Our aim was to find a candidate among 13 crystals of space group P6/mmm with a basal-plane product of resistivity and mean free path within 0.30 ×10⁻¹⁶ Ω m² of 5.72 ×10⁻¹⁶ Ω m². The calculations were done one crystal at a time in the unnamed code with PBEsol. Here are the Fermi velocities of all the candidates, as found in earlier calculations.

```
candidate  mean Fermi velocity (×10⁵ m/s)
ScB2                                 6.08
SrSi2                                6.25
VAl2                                 2.41
TaB2                                 8.89
NbAl2                                4.29
ScC2                                 6.53
W                                    3.80
ZrP2                                 7.11
ZrC2                                 8.58
SrGe2                                7.13
LaGa2                                4.52
VB2                                  5.03
NbB2                                 8.29
```

For crystals of space group P6/mmm, a higher Fermi velocity usually goes along with a smaller basal-plane product of resistivity and mean free path, based on earlier results. This helped us choose the next candidate.

First we calculated ZrC2: 6.16 ×10⁻¹⁶ Ω m².

The value is above the target, so we picked TaB2, which has a higher Fermi velocity (8.89 ×10⁵ m/s). Its result is 5.78 ×10⁻¹⁶ Ω m².

This crystal fits the target of 5.72 ×10⁻¹⁶ Ω m², and the search ends after two runs.